Here the thickness of a film with (100) faces is varied until the mean nearest-neighbour distance of Li2GePbS4 (I-42m) lies within 0.0006 Å of 2.3662 Å. Every run uses PBEsol and the program VASP. The settings at which a run can be made are 6.5, 9.7, 13 and 16.2 Å, and none besides.

The first run, at 6.5 Å, gives 2.3521 Å. With the first run made at a limit of the range and its value too low, settings on only one side are left for consideration. 9.7 Å is selected next. The result is 2.3613 Å. Not far enough yet, although the direction is right. A run further on, at 16.2 Å, returns 2.3665 Å. We are within the tolerance, so the search is complete.